# Selecting one of the films that contain copper by its work function

Which of the 12 films that contain copper has a work function within 0.030 eV of 4.332 eV? I calculated the candidates in turn with PBEsol, using GPAW. Earlier calculations provide the mean nearest-neighbour distance for every candidate, as shown in the following table.

\begin{tabular}{lrrr}
\hline
candidate & crystal structure & film & mean nearest-neighbour distance (Å) \\
\hline
CuSn4(110) & Ccce & 8.3 Å & 2.65 \\
AlNiCu(11-20) & P3m1 & 4.0 Å & 2.40 \\
TiAlCoCu(110) & Pmm2 & 6.5 Å & 2.41 \\
BaCu2AsP(101) & – & 8 Å, P at the surface & 2.49 \\
CuSn(10-10) & – & 7 Å, Sn at the surface & 2.55 \\
Al2Cu(001) & – & 13 Å, Cu at the surface & 2.60 \\
CuRuBC(010) & Amm2 & 3.5 Å & 1.87 \\
Al3Cu(10-10) & P-3m1 & 9.6 Å & 2.55 \\
CuPdSn2(010) & Pnnm & 3.5 Å & 2.58 \\
Al4CuPt(11-20) & R-3m & 8.2 Å & 2.47 \\
AlCu3(100) & Pmmn & 6.3 Å & 2.56 \\
ZrHfCu(001) & – & 11 Å, Hf at the surface & 2.76 \\
\hline
\end{tabular}

The choice of the next candidate is guided by earlier results for films that contain copper, in which a larger mean nearest-neighbour distance mostly coincided with a smaller work function. The calculation for TiAlCoCu(110), the first candidate, gives 4.495 eV. Since the result is above the target, I chose a crystal with a larger mean nearest-neighbour distance, namely CuSn(10-10) (2.55 Å), which gave 4.263 eV. Draw a straight line through the last two points. It reaches the target at a mean nearest-neighbour distance of roughly 2.51 Å. BaCu2AsP(101), at 2.49 Å, is the closest match left. It gives 4.361 eV. This is the crystal in question, and the search ends after three runs.